### Determination of the share of Ni replaced by Rh at which AlNi2Cu (Pmm2) reaches a target mean nearest-neighbour distance

This search determines the share of Ni replaced by Rh that brings the mean nearest-neighbour distance of AlNi2Cu (Pmm2) to 2.5293 Å, within 0.0050 Å. Calculations use PBEsol and are performed in VASP. Runs are available only at the following settings: 0, 25, 50, 75 and 100 %.

Run 1, at 75 %: 2.5572 Å.

Result too high. To establish the direction, the next run is at 100 %: 2.5768 Å.

From a linear estimate the target lies at about 39 %. At 50 %, the nearest available setting, the value is 2.5288 Å.

The search is terminated: the tolerance is satisfied after three runs.